The aim is to find the pressure at which ZrTiPb2O6 (Fm-3m) has a volume per atom of 12.91 Å³, within 0.02 Å³. The volume per atom is calculated with r2SCAN in VASP 6.6.1. The available settings are limited to 0, 2.5, 5 and 7.5 GPa.

A first calculation at 2.5 GPa gives 13.08 Å³. It is known that pressure lowers the volume per atom. With the value so far too high, the search moves to 5 GPa, which yields 12.91 Å³. The target value 12.91 Å³ is reached within the tolerance, which ends the search.